The question here is at which thickness of a film with (110) faces the density of states near the Fermi level of TiN (rock salt) reaches 0.546 states/eV per atom, within 0.005 states/eV per atom, and we answer it with PBEsol calculations in Quantum ESPRESSO. All crystal structures had been relaxed with PBE before these calculations were run. What we have to work with is a fixed set of settings, namely 4.5, 6, 7.5 and 9 Å.

Beginning at 7.5 Å, the result is 0.502 states/eV per atom. Too low, but one run alone doesn't show the direction, so we try 9 Å next and get 0.396 states/eV per atom. The last step moved us away from the target, so the next run is at 4.5 Å, on the other side. It gives 0.559 states/eV per atom. So the target lies between the results at 4.5 Å and 7.5 Å, and the next run goes at 6 Å, in between. It gives 0.546 states/eV per atom. So 6 Å is the setting we were after, with 0.546 states/eV per atom against a target of 0.546 states/eV per atom. That took four runs.

Putting it all in one place, the table shows the runs from above in the same order as they were carried out.

| thickness (Å) | DOS within 0.2 eV of the Fermi level (states/eV per atom) |
|---|---|
| 7.5 | 0.502 |
| 9 | 0.396 |
| 4.5 | 0.559 |
| 6 | 0.546 |